Using GPAW with PBE+D3(BJ), a series of runs for AlP (zinc blende) was made to locate the thickness of a film with (110) faces that gives a band gap of 0.37 eV to within 0.04 eV. All crystal structures were relaxed beforehand with PBEsol. At 5.8, 9.7, 13.6 and 17.4 Å, and at no other setting, runs could be performed.

The search begins at 13.6 Å, where the result is 1.04 eV. With the result too high and no direction yet known, a second calculation at 5.8 Å gives 0.39 eV. This lies within the tolerance, so the search ends here.